Using UPET 0.3.1 with PET-OMAD-S, candidates among 10 crystals of space group Amm2 are calculated one by one until one has a density of 11.7 g/cm³, within 0.4 g/cm³.

Listed below is the mean atomic mass of every candidate, known in advance.

| candidate | mean atomic mass (u) |
|---|---|
| KBC7 | 14.9 |
| Al3B3PN5 | 17.9 |
| Sr2Zn5Pt5 | 123.1 |
| Mg5Al3 | 25.3 |
| CsBC7 | 25.3 |
| TiTaNbRu3 | 104.2 |
| Cu3Au3Bi2 | 149.9 |
| Cd4TeSeS2 | 90.0 |
| Ti2NbVSi8 | 38.7 |
| RbBC7 | 20.0 |

Earlier results for crystals of space group Amm2 show that those with a higher mean atomic mass mostly have a higher density. This guides the choice.

Run 1 is Cd4TeSeS2. Result: 5.4 g/cm³.

The result is below target. Next comes Sr2Zn5Pt5, whose mean atomic mass is higher at 123.1 u, and it gives 11.5 g/cm³.

That matches. Search done after two runs.